For RuMo (C2), the thickness of a film with (100) faces that gives a mean nearest-neighbour distance of 2.383 Å, within 0.010 Å, is sought with PET-OMat-S calculations in UPET 0.3.1. Only the settings 3.5, 7, 10.5 and 14 Å are available for runs.

Starting at 14 Å gives 2.597 Å. The first run used the extreme setting and gave a value that is too high, so only settings on one side remain. The next is 10.5 Å, which gives 2.584 Å. Not far enough yet. Continuing to 7 Å gives 2.545 Å. Going further in the same direction, to 3.5 Å, gives 2.390 Å. That meets the target of 2.383 Å within tolerance. The search stops here, after four runs.